The search covers 12 crystals that contain antimony. The goal is a density within 0.2 g/cm³ of 4.5 g/cm³, computed with PBE in SIESTA for one candidate after another.

The table lists the known mean atomic mass of every candidate.

```
candidate	structure	mean atomic mass (u)
MgZrSb2	R-3m	89.76
Y4Bi3Sb	Pm-3m	138.04
Ga6Sb3As2P	P31m	80.37
Ga4Sb3P	P-43m	84.39
Cs2AgSbBr6	Fm-3m	97.49
BaPtSb	P-6m2	151.39
B2SbN	R3m	39.35
K2LiSb	Cmcm	51.72
AlGaSbAs	Pc	73.35
AlGa5InSb7	R3m	95.91
Al2In2SbAsP2	Pm	67.78
Ag2AuSb3	Fmm2	129.66
```

Earlier calculations on crystals that contain antimony show mean atomic masses and densities rising mostly together: a higher mean atomic mass tends to come with a higher density. The search relies on this. For Ga4Sb3P, the first candidate, the calculated density is 5.0 g/cm³. Since the value exceeds the target, we pick AlGaSbAs, with a lower mean atomic mass of 73.35 u. Its result is 4.5 g/cm³. The result meets the target, so this crystal ends the search.